Which of 9 crystals of space group R-3m that contain antimony has a longitudinal speed of sound of 3.721 km/s, within 0.040 km/s? The longitudinal speed of sound is determined for one candidate at a time with UPET using PET-OMAD-S.

The volume per atom of each candidate is known from earlier calculations and is listed in the following table.

| candidate | volume per atom (Å³) |
|---|---|
| AlIn4Sb4As | 25.5 |
| Al2SbP | 19.1 |
| LiSbS2 | 19.8 |
| GaSb | 28.8 |
| Ag2Sb | 20.0 |
| Mg4TlSb | 25.7 |
| GaInSb2 | 25.2 |
| Sb | 29.8 |
| TlSbTe2 | 32.2 |

Since earlier results for crystals of space group R-3m that contain antimony show that those with a larger volume per atom mostly have a lower longitudinal speed of sound, the volume per atom of each candidate offered a guide to where its longitudinal speed of sound would lie. The search starts with TlSbTe2, for which the calculation gives 2.762 km/s. As the result falls short of the target, the search turns to a crystal with a smaller volume per atom, namely Mg4TlSb (25.7 Å³), and obtains 4.088 km/s. A straight line through the last two results puts the target at a volume per atom of about 27.5 Å³. Of the remaining candidates, GaSb comes nearest with 28.8 Å³, and it gives 3.743 km/s. The crystal thus satisfies the requirement, and the search concluded after three runs.